## Searching crystals of three elements for a wanted band gap

We look for a band gap of 1.3 eV, within 0.1 eV, among 8 crystals of three elements. The band gap is calculated with LDA in GPAW, one candidate at a time. The crystal structures were relaxed beforehand with a different method, PBEsol. For each candidate we already know the mean atomic mass. The table lists it.

| candidate | structure | mean atomic mass (u) |
|---|---|---|
| CuAg2Rh | P4/mmm | 95.5 |
| Zn5Te4Se | I-4 | 91.6 |
| MgZn4Se5 | R3m | 68.1 |
| ZnGeN2 | R-3m | 41.5 |
| LiYO2 | I4_1/amd | 32.0 |
| Mg2NCl | R-3m | 24.5 |
| Pd4GeSn | P-6m2 | 102.8 |
| CsPbBr3 | Amm2 | 116.0 |

Earlier results for crystals of three elements show that those with a higher mean atomic mass mostly have a smaller band gap. We use this to guide the choice.

We begin with CuAg2Rh and get 0.0 eV. Too low. The next candidate should have a lower mean atomic mass. We choose MgZn4Se5, whose mean atomic mass is 68.1 u, and get 1.2 eV. The calculation for MgZn4Se5 gives 1.2 eV, which meets the target. The search took two runs.